### Shear strain between [0001] and [1-100] and the minimum direct gap of GaN (wurtzite)

Question: at which shear strain between [0001] and [1-100] does the minimum direct gap of GaN (wurtzite) reach 2.260 eV, within 0.007 eV? Answered by calculations with SCAN in GPAW 26.7.0. Before these calculations, the structures had been relaxed with r2SCAN. Runs can be made only at 0, +1.5, +3 and +4.5 %.

Starting at 0 %: 2.392 eV. Since the first run already sat at an end of the range and came out too high, every remaining candidate lies on one side of it. Next: +3 %. Result: 2.314 eV. The last two runs, joined by a straight line, put the target near +5.1 %. Run at +4.5 %, the closest available: 2.261 eV. The target is 2.260 eV, and this result is within the tolerance. Total: three runs.